Selection of a crystal from crystals of space group R-3m that contain arsenic by its volume per atom

This search covers 10 crystals of space group R-3m that contain arsenic. It looks for a volume per atom of 26.5 Å³, within 0.3 Å³. Each run is a MACE-MPA-0 calculation in MACE 0.3.16 for a single candidate.

The following table gives each candidate with its mean atomic mass, known beforehand.

```
candidate  mean atomic mass (u)
Sc2AsSe                      61
Sc2AsTe                      73
In2SbAs                     107
Mg2AsBr                      51
Cd2AsBr                      95
Sc2AsO                       45
AgAsS2                       62
Lu2BiAs                     158
BaAu4As2                    154
Sc2AsS                       49
```

The choice of candidates relies on earlier results for crystals of space group R-3m that contain arsenic. There, the volume per atom mostly rises with the mean atomic mass. Those with a higher mean atomic mass mostly have a larger volume per atom.

1. Run 1: Sc2AsS. Result: 19.2 Å³.
2. The value lies below the target. So the next candidate should have a higher mean atomic mass. BaAu4As2 is chosen, at 154 u. Its result is 22.7 Å³.
3. The result falls short. The search moves to a higher mean atomic mass. The candidate is Lu2BiAs, at 158 u. The result is 26.3 Å³.

The condition is fulfilled by this crystal. No further candidates are examined.